For CdTe (wurtzite), the biaxial strain in the (10-10) plane is varied until the volume per atom comes within 0.06 Å³ of 33.78 Å³, with each setting calculated in LAMMPS at the bond-order level. Runs are restricted to the settings -1.6, -0.8, 0, +0.8 and +1.6 %.

Starting at 0 %, the first result is 34.09 Å³.
The value obtained so far is too high. Since stretching a crystal usually gives it more volume, the next run is made with -1.6 %, which gives 33.48 Å³.
A straight line through the last two runs reaches the target at about -0.81 %. The nearest available setting, -0.8 %, is used next and gives 33.78 Å³.
This result is accepted as within the tolerance, and the search is concluded.